Search over strain along [001] under uniaxial stress for a target band gap in Ba2InSbSe5 (Cmc2_1)

This search looks for the strain along [001] under uniaxial stress that brings the band gap of Ba2InSbSe5 (Cmc2_1) to 0.888 eV within 0.004 eV. All runs use revPBE+D3 in PySCF 2.15.1. Before these calculations, all structures were relaxed with PBEsol. Runs are possible at 0, +0.75, +1.5 and +2.25 % only, so the answer has to be one of these settings.

With the setting at 0 %, the first result is 0.807 eV.

Starting at the edge of the range produced a result that was too low. The search therefore continues on the one remaining side with +1.5 %, for which the calculation gives 0.858 eV.

Drawing a straight line through the last two results puts the target at about +2.38 %. Of the available settings, +2.25 % is nearest, and it gives 0.889 eV.

That result lies close enough to 0.888 eV, so no further run is needed.